**CuAuSn2 (P-3m1): locating a target uniaxial stress as a function of strain along [0001] under uniaxial stress**

This search addresses the strain along [0001] under uniaxial stress at which CuAuSn2 (P-3m1) attains a uniaxial stress of 2.33 GPa (tolerance 0.50 GPa), using VASP 6.6.1 at the LDA level. Calculations were restricted to -3, -1.5, +1.5 and +3 %.

A value of 3.86 GPa results from the initial calculation at +3 %. Because more stretching needs more tensile stress and the current value was too high, -1.5 % was chosen for the next run, giving -2.59 GPa. From a straight line through the two most recent results, the target is expected at about +1.9 %. At +1.5 %, the nearest available setting, 2.13 GPa is obtained. This result is within the tolerance, so the search was concluded.